We look for an effective electron mass of 0.73 mₑ, to within 0.02 mₑ, among 9 crystals of four elements, calculating the candidates one by one with PBE in VASP.

Earlier calculations provide the band gap of every candidate. We collect them in the following table.

| candidate | structure | band gap (eV) |
|---|---|---|
| ZnCdSn2O4 | Pm | 0.70 |
| HfGe2SnO6 | P4/mmm | 1.44 |
| Al2Ga2Sb3As | C2 | 0.31 |
| Sr2InAgO4 | P4/mmm | 1.15 |
| Hf2SiSnO8 | Imm2 | 2.38 |
| ZnCdHg2S4 | P-42m | 0.35 |
| ZnCdSeS | Pmm2 | 0.88 |
| Mg5Zn3SeS7 | P3m1 | 1.96 |
| LaScCu2O4 | C2/m | 2.39 |

For crystals of four elements, earlier results suggest that the effective electron mass is mostly larger where the band gap is larger. We let this guide the search.

Al2Ga2Sb3As goes first, with an effective electron mass of 0.03 mₑ.

Since this falls short, the next candidate should have a larger band gap. We take LaScCu2O4, with 2.39 eV, and get 0.73 mₑ.

So this is the crystal in question, and no further candidates need to be checked.